Which of 13 single layers has an ionisation energy of 7.892 eV, within a tolerance of 0.100 eV? To answer this, the ionisation energy is computed for each candidate in turn with LDA in ABINIT. The atomic positions and cell shapes were taken from earlier relaxations carried out with PBE.

Earlier calculations provide the band gap of each candidate, as listed in the following table.

```
candidate,band gap (eV)
CdSnCl6,2.797
CdGeCl6,2.389
InCl,2.646
InBr,2.287
CdSiCl6,3.588
InSe,1.237
InTe,1.197
PbI2,2.350
CrS2,0.957
CdI2,2.318
SnI2,1.923
InS,1.490
InI,2.044
```

The choice of candidates rests on earlier findings for single layers, according to which their band gaps and ionisation energies mostly increase together.

The search begins with InS, for which the calculation gives 6.539 eV. As the result is too low, CdGeCl6 is chosen next, its band gap of 2.389 eV being larger. It produces 7.923 eV. The result matches the target of 7.892 eV, so this crystal is the one sought, found after two runs.